Screening crystals that contain gallium for a target estimated Vickers hardness

We look for a crystal among 14 crystals that contain gallium whose estimated Vickers hardness is 4.74 GPa, to within 0.10 GPa. Each candidate is calculated in turn with PET-OMAD-S, using UPET 0.3.1. The table below gives the formation energy of the candidates, as obtained in earlier calculations.

| candidate | structure | formation energy (eV/atom) |
|---|---|---|
| Ga4SbP3 | P-43m | −0.282 |
| Al2Ga3InSb6 | P31m | −0.105 |
| Ga3SbAsP | Cm | −0.255 |
| AlGa4As2P3 | Cm | −0.392 |
| Al2GaSbAs2 | Cm | −0.279 |
| Al2GaPN2 | Cm | −0.780 |
| Ga4SbAs2N | Pmm2 | −0.095 |
| AlGa2SbAs2 | Pmn2_1 | −0.264 |
| Al4GaInAs2P4 | C2 | −0.435 |
| Ga3InAsP3 | P3m1 | −0.303 |
| Ga2In3As5 | Cm | −0.230 |
| Al3Ga3Sb2As3P | Cm | −0.293 |
| Al3Ga2BAs6 | P3m1 | −0.202 |
| Ga2In5Sb7 | R3m | −0.074 |

The choice of candidates is guided by earlier results for crystals that contain gallium, in which a higher formation energy mostly came with a lower estimated Vickers hardness. We start with Ga2In5Sb7, which gives 3.22 GPa. This is too low, so a crystal with a lower formation energy is next: Al3Ga2BAs6, whose formation energy is −0.202 eV/atom. It gives 5.83 GPa. A straight line through the last two results places the target at a formation energy of about −0.149 eV/atom. The closest remaining candidate is Al2Ga3InSb6 (−0.105 eV/atom), which gives 3.73 GPa. The search ends here without a match. Based on the results so far and the rule that guided the search, the wanted crystal should have a formation energy between −0.202 eV/atom and −0.105 eV/atom, but none of the untried candidates falls in that range. The closest result came from Al2Ga3InSb6, at 3.73 GPa.